For As2Se3 (C2/m), the pressure yielding a lattice parameter c of 9.34 Å to within 0.03 Å is sought. rev-vdW-DF2 calculations with VASP 6.6.1 are used for this purpose. Runs could be performed at 0, 1.5, 3 and 4.5 GPa only.

An initial run at 1.5 GPa yields 9.25 Å.

Because pressure usually shortens the lattice parameters and the current value was too low, 0 GPa was chosen for the next run, giving 9.40 Å.

No setting meets the tolerance. The neighbouring settings 0 GPa and 1.5 GPa give results either side of the target of 9.34 Å, but neither lies close enough. The nearer is 0 GPa, with 9.40 Å, and a straight line between the two results reaches 9.34 Å at about 0.6 GPa.